Which biaxial strain in the (110) plane gives ScTaSi2O8 (I-4m2) the wanted band gap

Finding the biaxial strain in the (110) plane at which the band gap of ScTaSi2O8 (I-4m2) is 3.584 eV, within 0.008 eV, took several PBEsol calculations in VASP, which I describe below. I should add that I can only run the calculations at -0.75, 0, +0.75 and +1.5 % and at nothing in between.

To begin with I tried 0 %, which gave 3.656 eV. This was above the target, but with only one run I could not tell which direction to take, so I tried -0.75 % next and got 3.663 eV. That step went the wrong way, so I tried +0.75 %, on the other side, which gave 3.583 eV. Since this lies within the tolerance, the search was complete after three runs.

The runs I mentioned are gathered in the following table, in the same order as I ran them.

| strain (%) | band gap (eV) |
|---|---|
| 0 | 3.656 |
| -0.75 | 3.663 |
| 0.75 | 3.583 |